At which share of As replaced by P does the volume per atom of GaAlAs2 (Cm) come to 20.8 Å³, within 0.1 Å³? Calculations with r2SCAN in the unnamed plane-wave code answer this. The settings that can be run are 0, 33.3, 50, 83.3 and 100 %, and nothing in between.

At 33.3 %, the first run gives 22.0 Å³.

With the result above the target and only one run done, the direction is unclear. A run at 83.3 % gives 20.8 Å³. With this, the result is within the tolerance and we stop after two runs.